# Finding a crystal with the wanted Fermi velocity among crystals that contain mercury

The aim is to find, among 10 crystals that contain mercury, one whose Fermi velocity is 5.3 ×10⁵ m/s to within 0.1 ×10⁵ m/s. Each candidate is calculated in turn with SCAN, using VASP. The crystal structures used here had been relaxed beforehand with PBEsol.

Below is the mean atomic mass for all candidates, known before the search starts.

| candidate | structure | mean atomic mass (u) |
|---|---|---|
| ZnHgTeSe | R3m | 118.14 |
| HgPbSeS | P4/mmm | 129.71 |
| HgGeTe2 | R-3m | 132.10 |
| HgPbTeSe | P4/mmm | 153.59 |
| Hg2SeS | R-3m | 128.05 |
| HgCdTe2 | R-3m | 142.05 |
| Hg2TeS | P4/mmm | 140.21 |
| HgPbSeS | Pmm2 | 129.71 |
| HgPbTeS | P4/mmm | 141.86 |
| MgHgTeSe | R3m | 107.87 |

For crystals that contain mercury, earlier calculations suggest that the mean atomic mass and the Fermi velocity tend to rise together: a higher mean atomic mass mostly means a higher Fermi velocity. That guides which candidate to try.

First up is HgPbSeS (Pmm2), with a Fermi velocity of 6.7 ×10⁵ m/s.

Being too high, this points towards a lower mean atomic mass. The candidate MgHgTeSe, with a mean atomic mass of 107.87 u, gives 4.5 ×10⁵ m/s.

The linear estimate from the last two results is a mean atomic mass of about 115.81 u. We take ZnHgTeSe, at 118.14 u the nearest one left, and get 5.6 ×10⁵ m/s.

The search stops here without a match. Going by the results so far and the rule that guided the search, the crystal we are after should have a mean atomic mass between 107.87 u and 118.14 u, but none of the candidates not yet tried falls in that range. The closest result came from ZnHgTeSe, at 5.6 ×10⁵ m/s. This took three runs in total.